Which of the crystals of space group P2/m that contain selenium has the bulk modulus we want

Here the search runs over 10 crystals of space group P2/m that contain selenium: the aim is a bulk modulus of 35.87 GPa, within 2.00 GPa, and each candidate is calculated on its own with PET-OMat-S in UPET. Previous calculations supply the formation energy of all the candidates, gathered in the table below.

```
candidate     formation energy (eV/atom)
CaY2Te2Se2                         -1.71
CaScBiTe2Se2                       -1.10
CdGeSn4Se3S3                       -0.38
FeRuTe2Se2                         -0.26
Ge4Te2SeS                          -0.12
Sn6TeSe2S3                         -0.37
Sn4Te2SeS                          -0.35
Pb4Te2SeS                          -0.47
Pb3SeS2                            -0.55
RuMoTe2Se2                         -0.21
```

Earlier results for crystals of space group P2/m that contain selenium show that those with a higher formation energy mostly have a higher bulk modulus as well, which helps to guide the choice.

The first candidate is Pb4Te2SeS, with a bulk modulus of 43.02 GPa. Too high, so we turn to a lower formation energy, choosing Pb3SeS2 (-0.55 eV/atom), which gives 49.94 GPa. The result for Pb3SeS2 is further from the target than before, against the rule of thumb, which means the formation energy does not tell the whole story. The search goes on regardless. To bring the value down, the next choice has a lower formation energy: CaScBiTe2Se2, at -1.10 eV/atom, giving 35.28 GPa. This is the crystal being sought, so the search ends here.